Worked example: choosing from crystals that contain strontium by density

The task is to find, among 15 crystals that contain strontium, a crystal whose density is 7.540 g/cm³ within 0.200 g/cm³. Each candidate is calculated in turn with MACE-MPA-0, using MACE 0.3.16. We start from the following table, which gives the known mean atomic mass of each candidate.

| candidate | structure | mean atomic mass (u) |
|---|---|---|
| SrMnPbBi | I4/mmm | 140 |
| Sr2TiCrO6 | P4/mmm | 37 |
| Sr2TiRuO6 | P4/mmm | 42 |
| SrCa2Cu3O6 | Cmmm | 38 |
| Sr2PtWO6 | I4/m | 65 |
| Sr2SO5 | C2/m | 36 |
| BaSrZrSnO6 | I-4 | 53 |
| SrSnO3 | R-3 | 51 |
| Sr3ZrHf2O9 | Cmmm | 57 |
| BaSrScTaO6 | F-43m | 55 |
| SrCaBr3Cl | R3m | 67 |
| Ba2SrTi3O9 | P-3m1 | 43 |
| SrNb6O16 | Amm2 | 39 |
| SrVO3 | cubic perovskite | 37 |
| SrBiSb | P4/nmm | 139 |

Previous results for crystals that contain strontium suggest that a higher mean atomic mass generally accompanies a higher density. The choice of candidate is guided by this.

The first candidate is BaSrZrSnO6, whose density comes out at 6.067 g/cm³.

Too low, so a higher mean atomic mass is wanted. We take SrCaBr3Cl (67 u), which yields 3.570 g/cm³.

The value for SrCaBr3Cl lies further from the target than before. The mean atomic mass is evidently not all that counts, and we proceed. Since the value is too low, we choose SrMnPbBi, with a higher mean atomic mass of 140 u, and obtain 7.703 g/cm³.

This is the crystal that meets the target of 7.540 g/cm³, and we stop after three runs.